Matching a wanted mean nearest-neighbour distance within a set of crystals of space group P312

Here we have 8 crystals of space group P312. We want one whose mean nearest-neighbour distance is 2.63 Å, give or take 0.03 Å. The runs use MACE-MPA-0 in MACE, one candidate at a time.

We start from the mean atomic mass, which is known for all candidates:

```
candidate  mean atomic mass (u)
Al7Ir3WMo                    87
CaZrMoO6                     36
SrBiAsO6                     52
CaTiMoO6                     31
Al7Rh3WMo                    65
CaHfMoO6                     46
CaNbAsO6                     34
PbSbAsO6                     56
```

Earlier results for crystals of space group P312 show a pattern. Those with a higher mean atomic mass mostly have a larger mean nearest-neighbour distance. We use this to choose the next candidate. We start with CaNbAsO6. The result is 1.95 Å. This lies below the target. So we move to a higher mean atomic mass. Al7Ir3WMo has 87 u and gives 2.64 Å. This is the crystal we want. It took two runs to find it.